## Selecting among crystals that contain tungsten by mean nearest-neighbour distance

The search asks which of 11 crystals that contain tungsten has a mean nearest-neighbour distance of 2.424 Å, within 0.008 Å. The mean nearest-neighbour distance is calculated with MACE-MPA-0+D3(BJ) in MACE 0.3.16, one candidate at a time. The known mean atomic masses of the candidates are given in the table that follows.

| candidate | mean atomic mass (u) |
|---|---|
| W2TeSeS2 (P3m1) | 106.40 |
| WMo3S8 (Imm2) | 60.68 |
| WSeS (R3m) | 98.29 |
| WMoSeS3 (Pm) | 75.82 |
| WMo3SeS7 (Cm) | 64.59 |
| WMoTeS3 (P3m1) | 83.93 |
| WMoSe4 (Pmmn) | 99.28 |
| WMoSe2S2 (P3m1) | 83.64 |
| W3MoTe8 (Pmm2) | 139.02 |
| WMoTe2Se2 (P3m1) | 115.49 |
| Al3In3WO12 (R3) | 42.17 |

Among crystals that contain tungsten, earlier results indicate that a higher mean atomic mass mostly goes with a larger mean nearest-neighbour distance, so the search was steered by the mean atomic mass of each candidate.

For WMoTeS3, the first crystal tried, the result is 2.469 Å.

Since the value lies above the target, the search moves to a lower mean atomic mass and takes WMoSe2S2 (83.64 u), which yields 2.452 Å.

Being above the target, this calls for a lower mean atomic mass. The next candidate is therefore WMoSeS3, whose mean atomic mass of 75.82 u leads to 2.425 Å.

That result matches the target of 2.424 Å, so this crystal is the one that was sought.